In this example we ask at which biaxial strain in the (0001) plane the in-plane stress of AlInAs2 (R3m) reaches 2.9 GPa, within 0.3 GPa. We answer the question with calculations using PBE in CP2K. The available settings are limited to -2.4, -1.2, +1.2 and +2.4 %, and the answer must be sought among these.

We begin at -2.4 % and obtain -3.2 GPa. The value so far is too low. We know that more stretching needs more tensile stress, so the next setting to try is +1.2 %. It gives 1.4 GPa. A straight line through the last two results reaches the target at about +2.4 %. The nearest available setting is +2.4 %, which gives 2.7 GPa. This lies within the tolerance, and we stop the search at this point.